### Searching crystals of two elements for a wanted density

Which of 13 crystals of two elements has a density of 5.135 g/cm³, within 0.500 g/cm³? We calculate the density with LDA in GPAW 26.7.0, one candidate at a time.

For every candidate, we already know the mean atomic mass:

| candidate | structure | mean atomic mass (u) |
|---|---|---|
| RuMo | P4/mmm | 98.5 |
| GeC | zinc blende | 42.3 |
| MgTe | P6_3/mmc | 76.0 |
| TiMo | Cmmm | 71.9 |
| AgPd | P4/mmm | 107.1 |
| Au5Sb | R32 | 184.4 |
| ZrB2 | P6/mmm | 37.6 |
| ZnSe2 | Pa-3 | 74.4 |
| CoPt | NiAs type | 127.0 |
| PdGe | NiAs type | 89.5 |
| YBi | rock salt | 148.9 |
| Li3Sb | Cu3Au type | 35.6 |
| Si3Ge | Pmn2_1 | 39.2 |

In crystals of two elements, mean atomic mass and density mostly rise together: a higher mean atomic mass goes with a higher density. Earlier results show this, and we use it here.

1. The first candidate is AgPd. Its density comes out at 11.849 g/cm³.
2. This is too high. So the next crystal should have a lower mean atomic mass. We take Si3Ge, with mean atomic mass 39.2 u. It gives 3.204 g/cm³.
3. A straight line through the last two results puts the target at a mean atomic mass of about 54.4 u. Of the remaining candidates, GeC comes nearest (42.3 u). It gives 5.997 g/cm³.

The search ends here without a match. The results so far and the search rule place the wanted mean atomic mass between 39.2 u and 42.3 u. No untried candidate falls in that range. The closest result is that of GeC, at 5.997 g/cm³.